For Ta2Nb3N5 (P-6m2), we search for the biaxial strain in the (0001) plane that brings the density to 10.464 g/cm³ within 0.040 g/cm³. Each run is a SevenNet-l3i5 calculation in SevenNet. Only the settings -2.4, -1.2, 0, +1.2 and +2.4 % can be computed, and the search is restricted to these values.

We start at −2.4 % and obtain 11.138 g/cm³. The result so far is too high, and stretching a crystal usually lowers its density. On that basis the search continues with 0 %, which returns 10.687 g/cm³. Drawing a straight line through the last two results, we expect the target at about +1.2 %. The nearest setting we can use is +1.2 %, and it gives 10.485 g/cm³. That is close enough to the target of 10.464 g/cm³, and the search stops after three runs.